Which of 9 crystals of space group Pmm2 has a minimum direct gap of 0.86 eV, within 0.06 eV? The minimum direct gap is calculated for one candidate at a time with r2SCAN in GPAW. The following table lists the candidates with their mean atomic mass, which is known beforehand.

```
candidate,mean atomic mass (u)
KAlTeS,56.4
ZrHfGe2O6,51.1
Ca2CdGeO5,38.4
In4As3P,89.4
Pb2TeS,143.5
K2TaNbO6,44.8
TaNbSe5,95.5
Si4Ge3Sn,56.1
Cd3HgSe2S2,95.0
```

For crystals of space group Pmm2, earlier results suggest that the mean atomic mass and the minimum direct gap mostly move in opposite directions. Candidates with a higher mean atomic mass are therefore expected to have a smaller minimum direct gap.

K2TaNbO6 is calculated first, and its minimum direct gap is 2.52 eV. The result lies above the target, which points to a higher mean atomic mass. The next candidate is TaNbSe5, with 95.5 u, and it gives 0.90 eV. With this the search is complete. This crystal meets the target of 0.86 eV within the tolerance.